The question is at which share of Ge replaced by Si the band gap of ZnGeO3 (R3c) reaches 4.1 eV, within 0.1 eV. We answer it with HSE06 calculations in the unnamed plane-wave code. Any run has to use one of 0, 25, 75 and 100 %. Settings in between are not available.

The first calculation is at 100 %, and it gives 5.8 eV. The first run used an end of the available range and gave a value above the target. Only settings on one side remain, so 75 % is run next. It gives 5.2 eV. A linear estimate through the last two runs points to about 29 %. We run the nearest setting, 25 %, and obtain 4.1 eV. That is inside the tolerance. No further runs are needed.

The table below lists every run described above, in the order they were made.

```
share replaced (%)  band gap (eV)
100                           5.8
75                            5.2
25                            4.1
```